At which biaxial strain in the (010) plane does the density of SiSn (Pmma) reach 4.707 g/cm³, within 0.006 g/cm³? Calculations with PBEsol in VASP answer this. Calculations can be done at -3, -2, -1 and 0 % and at no other setting.

Starting at 0 %, the result is 4.579 g/cm³. It is known that stretching a crystal usually lowers its density. With the current value too low, the search continues at -1 %, which yields 4.623 g/cm³.

By a linear estimate from the last two runs, the target lies at about -2.9 %. The next run is at -3 %, the nearest available setting, and gives 4.703 g/cm³. The result lies close enough to 4.707 g/cm³, so the search stops after three runs.